Selecting one of the crystals of space group Cm by its effective electron mass

Which of 15 crystals of space group Cm has an effective electron mass of 0.243 mₑ, within 0.030 mₑ? To answer this, we calculate the effective electron mass of one candidate after another with PBEsol in VASP 6.6.1.

We begin from the values of minimum direct gap found in earlier calculations, which are given for each candidate in the table.

\begin{tabular}{lr}
\hline
candidate & minimum direct gap (eV) \\
\hline
Y2ScInN4 & 1.288 \\
Sc3AlGa3N7 & 1.265 \\
Al2InSb3 & 0.632 \\
MgGeO3 & 0.339 \\
Mg4Te3S & 1.810 \\
ZnCdSe2 & 0.766 \\
Hf2GeSnO8 & 2.795 \\
Cs2Ge2I3Br3 & 0.466 \\
Y2AlGaO6 & 3.810 \\
Cd5PbSe4S2 & 1.300 \\
HfSiN2O & 3.104 \\
Cd2Bi2S4IBr & 1.731 \\
Ti4SN4O & 2.076 \\
Si5PbC6 & 1.007 \\
Cd5PbSe3S3 & 1.177 \\
\hline
\end{tabular}

Among crystals of space group Cm, a larger minimum direct gap has mostly gone together with a larger effective electron mass in earlier results. We use this tendency to choose among the candidates. The search starts at Y2AlGaO6, whose calculated effective electron mass is 0.444 mₑ. This is too high, so a crystal with a smaller minimum direct gap is taken next: HfSiN2O, with a minimum direct gap of 3.104 eV. It gives 0.966 mₑ. The result for HfSiN2O has moved away from the target, contrary to the rule of thumb. Evidently the minimum direct gap is not all that determines the outcome. The search continues. Since the value is too high, the next candidate should have a smaller minimum direct gap. We choose Cs2Ge2I3Br3 (0.466 eV), which gives 0.109 mₑ. From a linear estimate based on the last two results, the target should lie at a minimum direct gap of about 0.878 eV. The nearest candidate left is ZnCdSe2 (0.766 eV), which gives 0.073 mₑ. The result for ZnCdSe2 does not follow the expected tendency, moving away from the target. We conclude that the minimum direct gap is not all that counts and carry on. As the result is too low, we proceed to Cd5PbSe4S2, whose minimum direct gap of 1.300 eV is larger. The calculation gives 0.202 mₑ. This is too low, so a crystal with a larger minimum direct gap is taken next: Mg4Te3S, with a minimum direct gap of 1.810 eV. It gives 0.234 mₑ. The result matches the target of 0.243 mₑ within the tolerance, so this is the crystal we were looking for.